At what biaxial strain in the (0001) plane does the Fermi velocity of CoIr (NiAs type) reach 3.041 ×10⁵ m/s, within 0.008 ×10⁵ m/s? Calculations with LDA in FLEUR MaX-R8.1 were used to find out. The crystal structures were relaxed beforehand with PBE, a different method from the one used for the values here. Bear in mind that we can only look at 0, +1.2, +2.4 and +3.6 %, since those are the settings for which runs can be done here.

The first run, at 0 %, gives 3.070 ×10⁵ m/s. The first run sat at one end of the available settings and its value came out too high. That leaves only the settings on one side, so the next run uses +1.2 %, which gives 3.039 ×10⁵ m/s. This is within the tolerance of the target, so the search stops here after two runs. Interpolation between the runs gives about +1.12 % as the setting for exactly 3.041 ×10⁵ m/s.